The aim is to find the biaxial strain in the (001) plane at which the strain normal to the plane of MgZn2O3 (Cmc2_1) equals 1.9 % to within 0.5 %. I use rigid-ion Morse calculations carried out with LAMMPS 22 Jul 2025. The settings available to me were -3, -1.5, +1.5 and +3 %, and I have no results in between.

My first run, at +1.5 %, gives −2.5 %. At this point my result was too low. It is known that a crystal that is stretched in a plane usually gets thinner across it, so the next setting I chose was −1.5 %, and it yielded 2.0 %. The result agrees with 1.9 % within the tolerance, which concluded the search. In total I made two runs. By interpolation between the runs, a value of exactly 1.9 % corresponds to roughly −1.43 %.